# Target effective electron mass: a search among crystals that contain boron

The task is to find a crystal with an effective electron mass of 0.098 mₑ, within 0.010 mₑ, among 13 crystals that contain boron. Calculations run one by one with LAK in VASP.

Known minimum direct gaps from earlier calculations, listed by candidate:

```
candidate   structure  minimum direct gap (eV)
In3BAs2P2        Pmm2                    0.468
ScBN2            P3m1                    2.752
In3BN4           P3m1                    0.512
GaBP2           P-4m2                    1.346
Ga2InB2As5      I-4m2                    0.637
Sc2InB2N5        R-3m                    1.504
Al2BN3           P3m1                    5.248
AlBAsN           P3m1                    1.021
AlB2PN2          P3m1                    1.971
Sc2BN3           P3m1                    2.244
GaB2PN2          P3m1                    1.697
GaBSbP           P3m1                    1.338
GaIn2BN4           Pm                    1.158
```

Among crystals that contain boron, a larger minimum direct gap mostly goes with a larger effective electron mass. This is known from earlier results. The search uses it to pick candidates.

1. Candidate 1 is GaBSbP. The calculated effective electron mass is 0.380 mₑ.
2. The result is above the target. In3BAs2P2 has a smaller minimum direct gap (0.468 eV) and is tried next. It gives 0.089 mₑ.

Done. In3BAs2P2, with 0.089 mₑ. Total: two runs.